We look for the pressure that gives TiNbRu2 (Heusler) a lattice parameter a of 6.076 Å, within 0.006 Å. Each run is a PBEsol calculation in VASP 6.6.1. Runs were possible at a fixed set of settings only. These were 0, 5, 10 and 15 GPa.

The first run is at 0 GPa. It gives 6.187 Å. The search tries 10 GPa next and gets 6.109 Å. The reason for this choice is simple. The value was too high, and pressure usually shortens the lattice parameters. A linear estimate puts the target at roughly 14.2 GPa. We try 15 GPa, the nearest setting, and get 6.075 Å. The target is reached, and the search ends after three runs.